# Screening crystals that contain lead for a target minimum direct gap

The task here is to pick out, from 10 crystals that contain lead, one with a minimum direct gap of 2.51 eV to within 0.08 eV. The minimum direct gap is calculated one crystal after another, using MS2 in VASP. The crystal structures were relaxed with PBE beforehand. Known mean atomic mass for all candidates:

```
candidate  structure  mean atomic mass (u)
Pb7SeS6          R3m                   123
ZrSnPb2O6     P4/mmm                    72
HfSnPb2O6     P4/mmm                    81
MgPbSeS         Pmm2                    86
TiPbS3          Amm2                    70
TiSnPb2O6     P4/mmm                    68
Pb3SeS2        P-3m1                   127
Sn3Pb4Te7       C2/m                   148
Pb2SeS          R-3m                   131
SnPbO3          I4/m                    75
```

For crystals that contain lead, previous results show the minimum direct gap is mostly smaller where the mean atomic mass is higher. We use this to pick the next candidate.

The first run is for Sn3Pb4Te7: 0.34 eV.

Too low. Going to a lower mean atomic mass, I picked ZrSnPb2O6 (72 u), which gives 2.45 eV.

That is the one. Finished after two runs.